The strain along [0001] under uniaxial stress at which CoIr2Ru3 (P-3m1) reaches a given transverse strain

The runs below search for the strain along [0001] under uniaxial stress that gives CoIr2Ru3 (P-3m1) a transverse strain of 0.142 %, allowing 0.030 % either way. They were done with PBEsol in GPAW 26.7.0. The data set contains runs for -1.5, -0.75, +0.75 and +1.5 %, and for no other settings.

At -1.5 %, the first calculation gives 0.276 %.

Because a crystal that is stretched in one direction usually shrinks across it, a value that is too high tells us which side to search next. The next setting is -0.75 %, with a result of 0.135 %.

This is within the tolerance, and the search ends after two runs.

For exactly 0.142 %, interpolation between the runs gives a setting of about -0.787 %.